For GeBi4Te7 (P-3m1), the minimum direct gap should be 0.285 eV, within 0.004 eV. Which pressure gives this? LDA calculations in FLEUR are used to find out. All structures had been relaxed with rVV10 first. That is a different method from the one used here. Runs are possible only at 0, 2, 4 and 6 GPa.

Start at 0 GPa. The result is 0.368 eV.

The first value was too high, and it came from an end setting. Only one direction is open. The next run uses 2 GPa and gives 0.320 eV.

The last two runs give a straight line. It reaches the target at about 3.5 GPa. We run at 4 GPa, the nearest setting, and get 0.298 eV.

From the last two runs, a straight line puts the target at about 5.2 GPa. The nearest setting is 6 GPa. There we get 0.284 eV.

This is within the tolerance of the target value. We stop here after four runs.